# Adjusting biaxial strain in its plane to reach a target mean nearest-neighbour distance in VS2 (single layer)

Target for this search: a mean nearest-neighbour distance of 2.3298 Å for VS2 (single layer), within 0.0020 Å, set by choosing the biaxial strain in its plane. The runs are done with PBEsol in GPAW. At present, the calculations can be carried out at -2.4, -1.2, 0, +1.2 and +2.4 % only.

Starting at -2.4 %, the calculation gives 2.3166 Å. Our value at this stage is too low, and stretching a crystal usually moves its atoms apart. The next setting is therefore 0 %, with a result of 2.3310 Å. With 2.3310 Å at 0 %, the target of 2.3298 Å is met after two runs.